Objective: a maximum zone-centre phonon frequency without LO shift of 215 cm⁻¹ ± 8 cm⁻¹ among 11 crystals with the Heusler structure. Method: PBEsol in GPAW 26.7.0, one candidate per run.

The known mean atomic mass of each candidate is listed below.

\begin{tabular}{lr}
\hline
candidate & mean atomic mass (u) \\
\hline
AgPd2Ru & 105.44 \\
LiAlAg2 & 62.42 \\
MnAlAu2 & 118.97 \\
AlRu2Mo & 81.27 \\
LiGaAg2 & 73.10 \\
LiSc2Ru & 49.48 \\
MnNi2Si & 50.10 \\
Ni2AgSn & 85.99 \\
LiIn2Pt & 107.92 \\
LiRh2As & 71.92 \\
Ta2HgMo & 164.61 \\
\hline
\end{tabular}

For crystals with the Heusler structure, earlier results link a higher mean atomic mass to a mostly lower maximum zone-centre phonon frequency without LO shift. The next candidate is chosen on that basis. Starting with Ta2HgMo, the calculated maximum zone-centre phonon frequency without LO shift is 188 cm⁻¹. The value falls short of the target. Next is MnAlAu2, which has a lower mean atomic mass (118.97 u). Result: 219 cm⁻¹. The value agrees with 215 cm⁻¹ within tolerance, which identifies this crystal as the one being searched for.